A search among crystals of space group C2/m for a crystal with a given effective hole mass

The question is which of 15 crystals of space group C2/m has an effective hole mass of 1.5 mₑ, within 0.1 mₑ. We calculate the effective hole mass for one candidate at a time, with r2SCAN in VASP 6.6.1.

For each candidate, the band gap is known from previous calculations, as listed here.

```
candidate,band gap (eV)
RbAuI3,0.84
ScZn2Al2InO8,3.35
ZrHf2GeO8,2.95
SiGe3O8,3.11
Sr2SiCN4,1.79
Zn2Pb3Te4Se,0.53
Ga4GeO8,2.96
Lu2Si2O7,5.28
HfTiGe2O8,1.97
BeSn2Pb3Te6,0.31
HfGe3O8,2.73
LiGaSiO4,4.37
Mg4ZnO5,4.36
Si3GeO8,4.82
Mg3Zn2Be3S8,1.42
```

The choice is guided by earlier results for crystals of space group C2/m. In those, crystals with a larger band gap mostly show a larger effective hole mass. We start with Zn2Pb3Te4Se and obtain an effective hole mass of 0.4 mₑ. The value falls short of the target. A candidate with a larger band gap is HfGe3O8 (2.73 eV), and its result is 1.5 mₑ. This crystal is therefore the one we were looking for, and the search ends after two runs.